What strain along [110] under uniaxial stress puts the density of Zr2SiGeO8 (I-4) at 5.528 g/cm³? Within 0.005 g/cm³ is good enough. We try settings one by one with rigid-ion Morse in LAMMPS. Runs are possible at -2.4, -1.2, 0, +1.2 and +2.4 %. That's the full list.

Start with 0 %. It comes out at 5.552 g/cm³.

Our value is too high. Because stretching a crystal usually lowers its density, the next step is +1.2 %. It gives 5.527 g/cm³. Close enough to 5.528 g/cm³. We can stop.